## Volume per atom across crystals of space group Ibam: finding a crystal with a set value

The task is to find, among 9 crystals of space group Ibam, a crystal whose volume per atom is 30.4 Å³ within 0.8 Å³. Each candidate is computed in turn with PET-OMAD-S in UPET.

The candidates, with their known mean atomic mass, are:

| candidate | mean atomic mass (u) |
|---|---|
| Li3AuS2 | 47.0 |
| K2NaGaP2 | 38.8 |
| ZnSiO3 | 28.3 |
| K2GeAs2 | 60.1 |
| Mg7GeN6 | 23.3 |
| LiAg3O2 | 60.4 |
| K2PbAs2 | 87.0 |
| Mg7SiN6 | 20.2 |
| K2TiAs2 | 55.2 |

Earlier results for crystals of space group Ibam show that those with a higher mean atomic mass mostly have a larger volume per atom. This guides the choice of the next candidate.

The first candidate is K2NaGaP2, whose volume per atom comes out as 25.0 Å³. As the value falls short of the target, the next candidate should have a higher mean atomic mass. This is K2TiAs2, at 55.2 u, which gives 30.7 Å³. Since this crystal meets the target, the search is complete after two runs.